This memo tracks a search: for Pb3O4 (Pbam), what strain along [010] under uniaxial stress brings the maximum zone-centre phonon frequency without LO shift to 490.55 cm⁻¹ within 0.70 cm⁻¹? Each run uses PBEsol in the unnamed code. The settings available for runs are 0, +1.5, +3 and +4.5 %, and only those.

The first run, at 0 %, gives 494.48 cm⁻¹. Too high at the very first setting, which was already at the edge of the range. So the search can only continue on one side, and +1.5 % is the next stop. It returns 490.14 cm⁻¹. That is inside the tolerance, so the search stops here after two runs. Interpolated between runs, the setting for exactly 490.55 cm⁻¹ comes to about +1.36 %.